This section asks which pressure gives SiGe (P3m1) a volume per atom of 21.1 Å³, within 0.1 Å³. Each run is a PBE calculation in VASP. We can run calculations at 0, 1, 2 and 4 GPa, and at no other settings.

The search begins at 0 GPa, with a result of 22.1 Å³. It is well established that pressure lowers the volume per atom. With the current value too high, the sensible next choice is 2 GPa, and it yields 21.5 Å³. From a linear estimate based on the last two runs, the target lies at about 3.3 GPa. Running at 4 GPa, the nearest available setting, yields 21.1 Å³. Since this lies within the tolerance, no further runs are needed.